# A chosen lattice parameter a for NiSi (P2_13), reached by varying the share of Si replaced by In

The aim is to find the share of Si replaced by In at which NiSi (P2_13) has a lattice parameter a of 4.52 Å, to within 0.01 Å. The runs use PBE in VASP. Only a fixed set of settings can be run here: 0, 6.25, 12.5 and 25 %.

The first run, at 25 %, gives 4.68 Å. We started at the end of the range, and the result came out too high. That leaves settings on one side only. Next is 12.5 %, which gives 4.59 Å. Going by a straight line through the last two results, the target should be near 2.8 %. At 0 %, the nearest setting, we get 4.52 Å. That matches 4.52 Å within the tolerance, so no more runs are needed.